Our task is to find the biaxial strain in the (0001) plane for which the in-plane stress of ScGa2InO6 (R3) comes to 2.46 GPa, allowing a deviation of 0.50 GPa. The calculations are done with SevenNet-0+D3(BJ) in SevenNet 0.13.0. Runs were not possible at arbitrary settings. We could use -1.5, -0.75, +0.75 and +1.5 % and no others.

Our first calculation is at +1.5 %. The result is 4.93 GPa.

The result so far is too high. Since more stretching needs more tensile stress, the next setting should lie on the side that corrects this, so we ran −0.75 %, which gave −2.55 GPa.

Drawing a straight line through the last two results, we expect the target near +0.76 %. We take the closest setting we can, +0.75 %, and get 2.49 GPa.

This result meets the target within the tolerance, so we stopped the search at this point.